We want the biaxial strain in the (0001) plane at which the mean nearest-neighbour distance of Al3Ga3AsP5 (P3m1) comes to 2.380 Å, give or take 0.001 Å. Calculations with PBEsol in VASP should tell us. The settings available for runs are -0.5, 0, +0.5 and +1 %, and only those.

Starting point: 0 %, which gives 2.371 Å. So far the result is too low. We know that stretching a crystal usually moves its atoms apart, so that points to +0.5 % as the next setting. It gives 2.376 Å.

From the last two runs, a linear estimate lands at about +0.90 %. The closest setting we can use is +1 %. Result: 2.380 Å. Good enough: it is inside the tolerance band around 2.380 Å, so no further runs are needed.

For reference, here are all the runs described above, in the order they were made:

| strain (%) | mean nearest-neighbour distance (Å) |
|---|---|
| 0 | 2.371 |
| 0.5 | 2.376 |
| 1 | 2.380 |